This search covers 13 films with (010) faces. We seek an electron affinity of 3.4 eV within 0.2 eV. Each candidate is calculated in turn with PBE in CP2K. The crystal structures were relaxed with PBEsol beforehand.

For each candidate, the band gap is known from earlier calculations. The values are as follows.

```
candidate       crystal structure    film  band gap (eV)
MgZnO2(010)                    Cm   6.5 Å          2.166
AlAuS3(010)                    Cc  16.9 Å          0.431
Pt2GeCO2(010)                  Pc  10.8 Å          0.520
ZrO2(010)                  P2_1/c   7.8 Å          2.196
Pt2TeSe2S(010)                 Cm   3.8 Å          0.573
Ge3Te2S(010)                   Cm   4.0 Å          0.786
TiO2(010)                  P2_1/c   4.9 Å          2.862
NbGaO4(010)                  Cmmm  13.4 Å          1.879
CaSc2ZrO6(010)             P2_1/c  10.3 Å          3.103
KHS(010)                   P2_1/m   4.9 Å          3.137
In3SbAsP(010)                Imm2   8.7 Å          0.708
Li2TaNbO6(010)               Amm2   9.8 Å          3.092
Sr2CuO3(010)                 Immm   7.8 Å          0.770
```

For films with (010) faces, band gap and electron affinity mostly move in opposite directions in earlier results. A larger band gap therefore suggests a smaller electron affinity.

A first calculation, for AlAuS3(010), gives 5.7 eV. Since the value is too high, we try ZrO2(010). Its band gap of 2.196 eV is larger. The result is 1.5 eV. Since this is too low, a crystal with a smaller band gap is taken next: Pt2GeCO2(010), with a band gap of 0.520 eV, which gives 5.6 eV. Too high, so a crystal with a larger band gap is tried: NbGaO4(010), at 1.879 eV, which gives 5.4 eV. This is too high, so a crystal with a larger band gap is next: MgZnO2(010), with 2.166 eV. It gives 3.5 eV. This crystal is the one sought, and the search stops.